Search over biaxial strain in the (110) plane for the band gap of AlBP2 (P-4m2)

Sought: the biaxial strain in the (110) plane that gives AlBP2 (P-4m2) a band gap of 1.817 eV ± 0.010 eV. Method: PBE0@PBE. Program: GPAW. The calculations used structures previously relaxed with PBEsol. Calculations are available only at -2.25, -1.5, -0.75 and 0 %.

An initial calculation at 0 % gives 1.944 eV. The value from the first run, taken at the outermost setting, was too high. This left one side of the range open, and -0.75 % was tried next, with the result 1.880 eV. A straight line through the last two runs reaches the target at about -1.49 %. The nearest available setting is -1.5 %, which gives 1.814 eV. The deviation from the target 1.817 eV is within the tolerance, so the search stops here.